# The Debye temperature of Hf6CN5 (C2/m) as a function of share of Hf replaced by Zr

The aim was to find the share of Hf replaced by Zr at which the Debye temperature of Hf6CN5 (C2/m) came to 602.26 K, within 8.00 K. The runs used PET-MAD-S 1.6 in UPET. Only a fixed set of settings was available for the simulations: 16.7, 66.7, 83.3 and 100 %.

The initial run was made at 100 % and gave 641.89 K. An extreme setting opened the search and produced a value above the target. The next step therefore went the only way left, to 83.3 %, where the result was 598.29 K. With that, the target of 602.26 K was met, and the search stopped. Interpolating between the runs, exactly 602.26 K would have been reached at about 84.8 %.